Calculations with PBE in VASP, made for one candidate at a time, are to find which of 15 crystals that contain indium has a band gap of 1.77 eV, within 0.07 eV. Previous calculations provide the mean nearest-neighbour distance for all candidates.

```
candidate           mean nearest-neighbour distance (Å)
GaInB2N4 (Pm)                                     1.679
Sc7InN8 (Cmmm)                                    2.243
Sc4In2BN7 (Imm2)                                  2.095
InBSbP (R3m)                                      2.208
GaInSn2O6 (R3)                                    2.095
Na3In (Fm-3m)                                     3.389
AlIn4Sb2As3 (C2)                                  2.631
AlIn5Sb4As2 (P3m1)                                2.736
GaInS3 (R-3)                                      2.471
Sc2AlInN4 (R3m)                                   2.207
GaIn4As3P2 (Imm2)                                 2.583
HfIn (CsCl type)                                  3.060
BaSrTaInO6 (F-43m)                                2.205
In3AsP2 (P4mm)                                    2.618
GaIn5P6 (P3m1)                                    2.528
```

The choice of candidates rests on earlier results for crystals that contain indium: in these, a larger mean nearest-neighbour distance usually comes with a smaller band gap.

The first candidate is GaInSn2O6, whose band gap comes out as 0.83 eV.

The result is too low. The next candidate therefore has a smaller mean nearest-neighbour distance: GaInB2N4, at 1.679 Å, which gives 1.79 eV.

This crystal is therefore the one sought, and the search ends.